## Which of the crystals that contain iron meets the density requirement

We search 9 crystals that contain iron for a density of 6.370 g/cm³ within 0.100 g/cm³, running rev-vdW-DF2 in CP2K on one candidate after another. The mean atomic mass is known beforehand for each candidate:

```
candidate,structure,mean atomic mass (u)
SrFe2As2,I4/mmm,69.8
FeAsS,P2_1/c,54.3
FeO4,C2/c,24.0
ZrFe2Si2,I4/mmm,51.8
YFe2Si2,I4/mmm,51.4
BaFe2P2,I4/mmm,62.2
LuFe2Si2,I4/mmm,68.6
FeAs2,Pnnm,68.6
FeCoSi4,R-3m,37.9
```

The choice draws on earlier results for crystals that contain iron: where the mean atomic mass is higher, the density is mostly higher as well.

We start with LuFe2Si2, which gives 7.972 g/cm³. Too high. The next choice is ZrFe2Si2, with a lower mean atomic mass of 51.8 u, and it returns 6.290 g/cm³. This crystal meets the target of 6.370 g/cm³, so the search ends after two runs.